### Worked example: which of the crystals of space group P-3m1 that contain niobium has the wanted volume per atom

Problem: which of 9 crystals of space group P-3m1 that contain niobium has a volume per atom of 25.50 Å³, within 0.60 Å³? We calculate the volume per atom one candidate at a time, with PBE in VASP 6.6.1. Each candidate's mean atomic mass is given below. These values are known before the search begins.

| candidate | mean atomic mass (u) |
|---|---|
| NbAl2N3 | 31.48 |
| Nb5N | 79.76 |
| NbSn2Te3 | 118.85 |
| Y3NbO2 | 65.27 |
| SmNb | 121.63 |
| HfNbTe4 | 130.30 |
| LaNb2F3 | 63.62 |
| ZrNb2N3 | 53.18 |
| NbWS4 | 67.50 |

We can use a trend found in earlier results for crystals of space group P-3m1 that contain niobium. In these crystals, the volume per atom is mostly larger where the mean atomic mass is higher. That guides our choice. First we take Y3NbO2. Its volume per atom is 20.39 Å³. The result falls short of the target. The next candidate should have a higher mean atomic mass. We take Nb5N, whose mean atomic mass is 79.76 u, and obtain 16.20 Å³. This is unexpected. The result for Nb5N is further from the target, although its mean atomic mass pointed the other way. Other factors besides the mean atomic mass must matter. We carry on. We are below the target. We therefore move to a higher mean atomic mass. The candidate SmNb has 121.63 u and gives 25.63 Å³. This is within the tolerance. So this crystal is the one we were looking for.